To find the strain along [100] under uniaxial stress that gives W4TeS7 (Cm) a uniaxial stress of 1.55 GPa (within 0.30 GPa), I ran a series of PET-MAD-S 1.6+D3(BJ) calculations in UPET. Only the following settings can be run: -1.6, -0.8, +0.8 and +1.6 %.

The first calculation is at −1.6 % and yields −3.51 GPa. So far the result is too low, and because more stretching needs more tensile stress, the search moves to +0.8 %. That run gives 1.70 GPa. That counts as a match for the target, and the search is finished after two runs. Interpolated between the calculated points, the setting for exactly 1.55 GPa is roughly +0.731 %.